## Biaxial strain in the (11-20) plane as a control on the strain normal to the plane of GeSiC2 (R3m)

Using PBEsol in VASP, we searched for the biaxial strain in the (11-20) plane giving a strain normal to the plane of 0.15 % for GeSiC2 (R3m), to within 0.03 %. Runs were possible only at -1, -0.5, +0.5 and +1 %.

A first run at +0.5 % gave -0.16 %. So far the value had been too low. As a crystal that is stretched in a plane usually gets thinner across it, the search continued at -1 %, where the result was 0.35 %. A linear estimate from the last two runs put the target near -0.41 %, so we ran at -0.5 %, the closest setting available. It gave 0.17 %. This was within the tolerance, and the search ended after three runs.